Target: lattice parameter a of TiMo (Cmmm) equal to 3.174 Å, tolerance 0.004 Å. Variable: pressure. Method: PBE. Program: VASP 6.6.1. Runs are available only at the following settings: 0, 4, 8, 12 and 16 GPa.

Run 1, at 16 GPa: 3.088 Å. The current result is too low. It is known that pressure usually shortens the lattice parameters. Accordingly, 12 GPa is chosen next. Result: 3.107 Å. Assuming a linear dependence between the last two runs gives -2.1 GPa. The closest setting available, 0 GPa, yields 3.174 Å. The tolerance is met. No further runs are made.